### Selection of crystals that contain carbon by Debye temperature

The search seeks, among 9 crystals that contain carbon, one with a Debye temperature of 339.0 K to within 10.0 K, calculating each candidate in turn with PET-MAD-S 1.6 in UPET. The volume per atom of each candidate, known from earlier calculations, is listed below.

```json
[
  {"candidate": "Ta5VC6", "structure": "C2/m", "volume per atom (Å³)": 10.8},
  {"candidate": "HfTaSiC", "structure": "R3m", "volume per atom (Å³)": 14.6},
  {"candidate": "Nb6AlSiC4", "structure": "P-6m2", "volume per atom (Å³)": 13.3},
  {"candidate": "TaSi4Ge4C", "structure": "Cm", "volume per atom (Å³)": 19.3},
  {"candidate": "VMoC", "structure": "I-4m2", "volume per atom (Å³)": 11.9},
  {"candidate": "BeGeTeC", "structure": "I2_12_12_1", "volume per atom (Å³)": 16.8},
  {"candidate": "Ta3WC4", "structure": "R-3m", "volume per atom (Å³)": 10.9},
  {"candidate": "Hf2Ti3C5", "structure": "R-3m", "volume per atom (Å³)": 11.2},
  {"candidate": "ZrTi2VC4", "structure": "Pmmm", "volume per atom (Å³)": 10.6}
]
```

The choice is guided by earlier results for crystals that contain carbon, in which the Debye temperature is mostly lower where the volume per atom is larger. The first candidate, VMoC, gives a Debye temperature of 529.9 K. Too high, so the search turns to a larger volume per atom, choosing HfTaSiC (14.6 Å³), which gives 355.8 K. To lower the result, BeGeTeC, with a larger volume per atom of 16.8 Å³, is calculated next: 406.9 K. BeGeTeC moves the result away from the target, so more than volume per atom matters. To lower the result, TaSi4Ge4C, with a larger volume per atom of 19.3 Å³, is calculated next: 334.8 K. The search ends here, as this crystal fulfils the requirement.